For WSeS (single layer), we looked for the biaxial strain in its plane at which the mean nearest-neighbour distance was 2.4641 Å, give or take 0.0020 Å. We ran SevenNet-0 in SevenNet at one setting after another. We could only run calculations at -2, -1, 0, +1 and +2 %, so we limited the search to these settings.

As a starting point we chose -2 %. The result was 2.4519 Å. At this point the value was too low. We knew that stretching a crystal usually moves its atoms apart, so we chose 0 % as the next setting, on the side that this pointed to. It gave 2.4669 Å.

With the target between the results at -2 % and 0 %, we chose -1 % as the next setting. It gave 2.4593 Å. We had run out of settings to try. The two neighbouring settings -1 % and 0 % bracketed the target of 2.4641 Å, yet both missed the tolerance. Of the two, 0 % came closer, giving 2.4669 Å. A linear estimate between them put the target at roughly -0.4 %.